The aim is to find the strain along [111] under uniaxial stress at which BeTe (zinc blende) has a density of 5.23 g/cm³, within 0.01 g/cm³. The density is calculated with GFN1-xTB in tblite. The available settings are restricted to -2, -1, 0, +1 and +2 %.

The search starts at 0 %, which gives 5.30 g/cm³. So far the result is too high. It is known that stretching a crystal usually lowers its density. The next setting is therefore +1 %, and it yields 5.26 g/cm³. Fitting a straight line to the last two results puts the target near +1.7 %. The run is made at +2 %, the nearest available setting, and gives 5.23 g/cm³. The result matches 5.23 g/cm³ within the tolerance. The search ends here.